**Minimum direct gap of AlBN2 (P-6m2) against pressure, aiming for a target value**

This search looks for the pressure giving AlBN2 (P-6m2) a minimum direct gap of 3.426 eV, with a tolerance of 0.040 eV. Each run is a G0W0@PBE calculation in ABINIT. The geometries used here come from an earlier relaxation with PBE+D3(BJ). We can run at 0, 1.5, 3 and 4.5 GPa and at no other settings.

The first run, at 4.5 GPa, gives 3.164 eV. As the opening run used the end-most setting and the result was too low, the search can only go one way from here. 1.5 GPa gave 3.493 eV. The target lies between the results at 1.5 GPa and 4.5 GPa, so the next run is at 3 GPa, between the two. It gives 3.312 eV. No setting hits the target. 1.5 GPa and 3 GPa are neighbours and 3.426 eV lies between their results, but neither is within the tolerance. Closest is 1.5 GPa at 3.493 eV. A straight line between the two reaches 3.426 eV at about 2.1 GPa.